Calculations with SevenNet-l3i5 in SevenNet 0.13.0 are used to answer one question: at which biaxial strain in the (0001) plane does Eu2TeSe (R-3m) reach a strain normal to the plane of -0.664 %, within 0.100 %? The choice is restricted. Runs are possible at -1.6, -0.8, +0.8 and +1.6 %, and not at values in between.

The first run, at -1.6 %, gives 1.312 %. Here the result is too high. Since a crystal that is stretched in a plane usually gets thinner across it, we can tell where to look rather than guess. The next run uses +0.8 %, and it yields -0.655 %. The result lies within the tolerance, so no further runs are needed.